For BaGe2 (I4_1/amd), the share of Ge replaced by Si is varied until the volume per atom is 28.25 Å³ within 0.10 Å³. Each run is a PET-OMat-S calculation in UPET 0.3.1. Possible settings: 0, 25, 62.5, 87.5 and 100 % only.

Run one is at 0 % and gives 28.74 Å³. The first run used an extreme setting and gave a value that is too high, so only settings on one side remain. Next is 25 %, which gives 28.19 Å³. Target reached within the tolerance after two runs, so no further runs are needed. An interpolation between runs puts exactly 28.25 Å³ at about 22.3 %.